This search asks at which pressure the longitudinal speed of sound of Al2Ru (Fddd) reaches 7.319 km/s, within 0.020 km/s. PBEsol calculations in VASP answer it. The data set contains runs at 0, 2, 4 and 8 GPa only.

A first run at 0 GPa returns 7.224 km/s.

The search opens at the extreme setting, and the result falls short of the target. Settings on one side are all that is left, and the next run, at 2 GPa, yields 7.330 km/s.

That matches the target of 7.319 km/s within the tolerance, and the search ends after two runs.